The question here is which share of S replaced by Se sets the lattice parameter a of BiSI (Pnma) to 8.7770 Å, within 0.0090 Å, and we answer it with r2SCAN calculations in VASP 6.6.1. Only the settings 0, 25, 50, 75 and 100 % are open to calculation.

Our first run uses 75 % and returns 8.9285 Å. To find the direction from a value that is too high, we add a run at 25 %, which yields 8.8359 Å. Continuing in the same direction, we calculate at 0 % and get 8.7728 Å. The value falls within the tolerance, and the search concludes here. The runs, interpolated, give about 1.7 % for exactly 8.7770 Å.